### Finding the right degree of spin polarisation near the Fermi level among crystals of space group P4/nmm

Which of 11 crystals of space group P4/nmm has a degree of spin polarisation near the Fermi level of 30 %, within 3 %? We calculate the degree of spin polarisation near the Fermi level for one candidate at a time with PBEsol in FLEUR.

Each candidate's mean atomic mass is known in advance, as the following table shows.

```
candidate	mean atomic mass (u)
NiCu	61.12
LaMnSi	73.98
CaMnSi	41.03
TiCo	53.40
LaCrSi	73.00
MnZnGe	64.32
NiPd	82.56
SmSbTe	133.24
SmBiTe	162.31
PrAl2Au2	117.76
LaMnPO	60.21
```

Looking at earlier results for crystals of space group P4/nmm, a higher mean atomic mass usually comes with a higher degree of spin polarisation near the Fermi level. The search makes use of this.

First up is PrAl2Au2, which gives 82 %.

With the result above the target, we try TiCo, whose mean atomic mass of 53.40 u is lower. Its result is 9 %.

From a linear estimate based on the last two results, the target lies at a mean atomic mass of about 71.91 u. Among those left, LaCrSi is nearest (73.00 u) and gives 29 %.

This crystal fits the target of 30 %, which ends the search.